Which of 11 crystals of space group R-3m has a volume per atom of 11.35 Å³, within 0.50 Å³? The volume per atom is calculated with SevenNet-l3i5 in SevenNet, one candidate at a time.

Each candidate's mean atomic mass is known beforehand and listed below.

```
candidate    mean atomic mass (u)
IrRu                       146.64
AlInFe2Co4                  61.15
Cu3AuO2                     69.93
Li4In2SnPb                  72.91
Ir3Sn2S2                   125.46
Ge2TeSe                     87.96
Mg2GaNi3                    49.07
Cs4NbTlBr12                 99.32
NbV2B6                      28.85
GaCuF4                      34.88
Mn3Ni3Ge2                   60.77
```

For crystals of space group R-3m, earlier results link a higher mean atomic mass mostly to a larger volume per atom. The search uses this to choose candidates.

First candidate: Mg2GaNi3, giving 13.93 Å³. Too high, hence a lower mean atomic mass. GaCuF4, at 34.88 u, gives 11.28 Å³. The result is within the tolerance, and this crystal is the one sought.